Which of 13 crystals that contain caesium has a minimum direct gap within 0.100 eV of 2.172 eV? Candidates are calculated one by one with PBE in GPAW.

Earlier calculations give the volume per atom for every candidate, as shown in the following table.

| candidate | structure | volume per atom (Å³) |
|---|---|---|
| CsPbF3 | cubic perovskite | 23.47 |
| CsPbI3 | P4/mbm | 50.79 |
| CsGeI3 | P2_1/m | 49.35 |
| Cs2PbO3 | Cmc2_1 | 23.61 |
| Cs2ScInF6 | Fm-3m | 21.18 |
| Cs2CaSnBr6 | P4/mmm | 39.89 |
| CsNaTe | P4/nmm | 45.86 |
| Cs2NaYF6 | Fm-3m | 19.37 |
| Cs2CdF4 | I4/mmm | 22.22 |
| Cs4SnS4 | P-43m | 40.14 |
| Cs2SeBr6 | Fm-3m | 38.31 |
| CsSnPbI5 | Fmmm | 44.50 |
| Cs2TeCl6 | Fm-3m | 34.66 |

The candidates are crystals that contain caesium. For such crystals that contain caesium, earlier results link a larger volume per atom with a smaller minimum direct gap in most cases. The choice relies on this link.

1. The first calculation, for CsPbI3, yields a minimum direct gap of 1.544 eV.
2. The value falls short of the target, so the search moves to a smaller volume per atom. CsNaTe, at 45.86 Å³, gives 1.423 eV.
3. The rule of thumb fails for CsNaTe, whose result lies further from the target. The volume per atom is thus not decisive on its own, and further candidates are calculated. To bring the value up, Cs4SnS4 is calculated next, with a smaller volume per atom of 40.14 Å³. It yields 2.168 eV.

The value falls inside the tolerance. This is the crystal the search was for.